Among 11 crystals that contain calcium, which one has an elastic constant C11 of 43.21 GPa, to within 4.00 GPa? Candidates are calculated one after the other with PET-OMAD-S in UPET. Values of the mean nearest-neighbour distance from earlier calculations are available for each candidate and are shown in the table below.

| candidate | structure | mean nearest-neighbour distance (Å) |
|---|---|---|
| CaSi2 | P4_132 | 2.592 |
| CaZnAsF | P4/nmm | 2.441 |
| Ca2HgH6 | I4/mmm | 2.073 |
| Ca2AsCl | R-3m | 2.901 |
| Ca2TiGeP4 | I-4 | 2.466 |
| Ca4SiBr4 | P-43m | 2.902 |
| CaPbS2 | P4/mmm | 2.894 |
| Ca2LiGe | F-43m | 3.100 |
| Ca2Mg3Si | R-3m | 3.106 |
| K2Ba3Sr2Ca | R3m | 4.117 |
| CaTe | rock salt | 3.146 |

Previous calculations on crystals that contain calcium show a tendency for the elastic constant C11 to be lower when the mean nearest-neighbour distance is larger. This tendency informs the choice of the next candidate.

For Ca2HgH6, the first crystal considered, the calculation gives 89.50 GPa. As the result is too high, a candidate with a larger mean nearest-neighbour distance is taken next. For CaSi2 (2.592 Å), the calculation gives 71.82 GPa. Being above the target, this result points to a crystal with a larger mean nearest-neighbour distance. Ca4SiBr4, whose mean nearest-neighbour distance is 2.902 Å, gives 44.62 GPa. The value agrees with the target of 43.21 GPa within the tolerance, so this crystal is the one being looked for.